### How the biaxial strain in the (001) plane controls the density of Cu3Au (Cu3Au type)

The question is this. At which biaxial strain in the (001) plane does the density of Cu3Au (Cu3Au type) reach 12.34 g/cm³, within 0.02 g/cm³? Calculations with r2SCAN in the unnamed code will answer it. Calculations are available only at the following settings: 0, +1.2, +2.4 and +3.6 %.

A first calculation at 0 % yields 12.37 g/cm³. The current value is too high. We recall that stretching a crystal usually lowers its density. This points to +2.4 % as the next setting, and the calculation gives 12.22 g/cm³.

Between 0 % and +2.4 % the value must pass the target. The setting +1.2 % lies in that interval. It gives 12.29 g/cm³. No available setting meets the target. The results for 0 % and +1.2 % enclose 12.34 g/cm³, yet both fall outside the tolerance. Of these, 0 % comes nearest, with 12.37 g/cm³. Linear interpolation places the target at about +0.4 %.